This section finds the thickness of a hydrogen-capped film with (10-10) faces giving GeC (wurtzite) an electron affinity of 1.81 eV, within 0.01 eV, using PBEsol calculations in GPAW. No runs are provided outside the set 5.6, 8.4, 11.2 and 14 Å.

Run 1: 5.6 Å, result 1.66 eV. After the first run, at a boundary setting, the value fell short of the target. The search continues on the one remaining side with 11.2 Å, which yields 1.87 eV. Between 5.6 Å and 11.2 Å lies the target. The intermediate setting 8.4 Å gives 1.81 eV. This is within the tolerance, and the search ends.

For reference, the complete list of runs follows, ordered by time of execution.

| thickness (Å) | electron affinity (eV) |
|---|---|
| 5.6 | 1.66 |
| 11.2 | 1.87 |
| 8.4 | 1.81 |